## Biaxial strain in the (100) plane required for a chosen density in KNaMg2As2 (P4mm)

The aim is to find the biaxial strain in the (100) plane at which KNaMg2As2 (P4mm) has a density of 2.87 g/cm³ to within 0.01 g/cm³, using PBE in VASP 6.6.1. Calculations can only be run at the following settings: -1.5, 0, +1.5 and +3 %.

The first run, at 0 %, gives 2.81 g/cm³. The current value is too low. As stretching a crystal usually lowers its density, -1.5 % is the sensible next step, and it gives 2.88 g/cm³. This is close enough to 2.87 g/cm³, and the search ends after two runs. Interpolated between the runs, -1.29 % would give 2.87 g/cm³ exactly.